GeO2 (rutile): solving for the strain along [001] under uniaxial stress that yields a given mean nearest-neighbour distance

We want to find the strain along [001] under uniaxial stress at which GeO2 (rutile) has a mean nearest-neighbour distance of 1.894 Å, give or take 0.001 Å. The runs use PBEsol in SIESTA 5.4.2. You can choose from -3.6, -2.4, -1.2 and 0 %. Other settings cannot be run.

Running at 0 % first, we obtain 1.904 Å. The current result is too high. It is known that stretching a crystal usually moves its atoms apart, so the search continues with −1.2 %. This gives 1.894 Å. This meets the target within the tolerance. The search took two runs in total.